The question addressed is which of 14 crystals that contain scandium has an elastic constant C11 of 332 GPa, within 10 GPa. The elastic constant C11 is calculated one candidate at a time with PET-OMat-S in UPET.

For each candidate, the mean nearest-neighbour distance has been determined in earlier calculations. These values are collected in the table below.

| candidate | structure | mean nearest-neighbour distance (Å) |
|---|---|---|
| Sc4AlIn2N7 | R3m | 2.2352 |
| Sc3GaN4 | R-3m | 2.2231 |
| ScIn5N6 | P-4m2 | 2.1684 |
| ScV2N2Cl | P-6m2 | 2.0880 |
| ScAl8Co4 | I4/mmm | 2.5278 |
| Sc3Al2GaN6 | P3m1 | 1.9787 |
| Y3Sc3InN7 | R3m | 2.3414 |
| ScMn2BiO6 | R3 | 2.0435 |
| ScIn3 | Cu3Au type | 3.2159 |
| Sc2AlAg5 | R-3m | 2.8340 |
| ScAl2RuO6 | R3 | 1.9183 |
| La3ScAg4 | Im-3m | 3.2438 |
| LiScS2 | R-3m | 2.6046 |
| Sc6Al2CN | Fm-3m | 2.4134 |

Among crystals that contain scandium, a larger mean nearest-neighbour distance has mostly been found together with a lower elastic constant C11 in earlier results. The choice of the next candidate is guided by this. A first calculation was made for Sc4AlIn2N7, giving 362 GPa. The last result lies above the target, which points to a crystal with a larger mean nearest-neighbour distance. Y3Sc3InN7, at 2.3414 Å, produces 329 GPa. Since this crystal meets the target, it is taken as the result of the search, which required two runs.